The goal here is to find, among 11 crystals that contain tantalum, a crystal with a mean nearest-neighbour distance of 1.97 Å, within 0.04 Å. Each candidate is calculated separately with r2SCAN in VASP.

We already have the mean atomic mass for all candidates, as listed below.

\begin{tabular}{lrr}
\hline
candidate & structure & mean atomic mass (u) \\
\hline
Ta2NbAl2W3 & C2 & 133 \\
TaSiC2 & P-4m2 & 58 \\
LaTaPb2O6 & P4/mmm & 83 \\
RbTaBr3 & P6\_3/mmc & 101 \\
ZrTaSiC & R3m & 78 \\
TaNb4VN6 & P-6 & 57 \\
Ta2O5 & I4/mmm & 63 \\
TaVO5 & P2\_1/m & 45 \\
Ti5Ta & P-62m & 70 \\
Ta2Nb2WMoP6 & Amm2 & 84 \\
TaFeO4 & P2/c & 50 \\
\hline
\end{tabular}

For crystals that contain tantalum, a higher mean atomic mass has mostly gone together with a larger mean nearest-neighbour distance in earlier results, and this helps us decide which candidate to try.

For Ti5Ta, the first candidate, the calculated mean nearest-neighbour distance is 2.89 Å. That is too high. Moving to a lower mean atomic mass, we take TaVO5, whose mean atomic mass is 45 u. Its result is 1.80 Å. Drawing a straight line through the previous two points, the target should be near a mean atomic mass of 49 u. The nearest remaining candidate is TaFeO4, at 50 u, which gives 1.94 Å. With a result this close to 1.97 Å, this crystal is the answer, found after three runs.